### Identification of a crystal with a given density among crystals with the wurtzite structure

The aim was to identify, among 13 crystals with the wurtzite structure, a crystal whose density equals 7.34 g/cm³ to within 0.20 g/cm³. Calculations at the PBE+D3(BJ) level were run with GPAW 26.7.0 for one candidate at a time.

The mean atomic mass, already known for each candidate, is listed in the following table.

```
candidate	mean atomic mass (u)
ZrCl	63.34
HgTe	164.09
CuSe	71.26
GaN	41.87
CdO	64.20
AuSe	137.97
ZnSe	72.18
ZnTe	96.49
InN	64.41
AlN	20.49
MgSe	51.64
CdTe	120.00
CuH	32.28
```

Among crystals with the wurtzite structure, a higher mean atomic mass has mostly been found together with a higher density in earlier results. The choice of the next candidate is guided by this. The first candidate was ZnSe, for which a density of 5.31 g/cm³ was obtained. The value falls short of the target. Accordingly, AuSe, whose mean atomic mass is higher at 137.97 u, was calculated next and yielded 9.13 g/cm³. A linear estimate from the last two results indicated a mean atomic mass of about 107.14 u. The nearest remaining candidate, ZnTe (96.49 u), yielded 5.73 g/cm³. Drawing a straight line through the previous two results pointed to a mean atomic mass of about 116.13 u. Among those left, CdTe (120.00 u) was closest. Its result was 5.82 g/cm³. The search was ended without a match. From the results obtained so far and the rule by which the search was guided, the mean atomic mass of the wanted crystal is expected to lie between 120.00 u and 137.97 u, but none of the untried candidates falls in that interval. The closest result was obtained for CdTe, with 5.82 g/cm³.